### Finding a crystal with a target Debye temperature among crystals of space group Fm-3m

The question is which of 8 crystals of space group Fm-3m has a Debye temperature of 151 K, within 20 K. The Debye temperature is calculated for one candidate at a time with HSE06 in VASP. For each candidate we already have the volume per atom from earlier calculations:

| candidate | volume per atom (Å³) |
|---|---|
| Cs2PtCl6 | 32.031 |
| Sr2YFeO6 | 12.931 |
| Sr2LuFeO6 | 12.703 |
| Rb2PtCl6 | 28.887 |
| K2PtCl6 | 27.132 |
| Ba2ZrTiO6 | 13.593 |
| NbAlPb2O6 | 11.987 |
| Ca2NbAlO6 | 11.218 |

In crystals of space group Fm-3m, the volume per atom and Debye temperature have tended to move in opposite directions in earlier results: a larger volume per atom mostly means a lower Debye temperature. That guides the search. First up is NbAlPb2O6, and its Debye temperature is 487 K. That is too high, so the next candidate should have a larger volume per atom: K2PtCl6, with 27.132 Å³. It gives 164 K. With this result the crystal counts as a match for 151 K, and no further candidates need to be checked.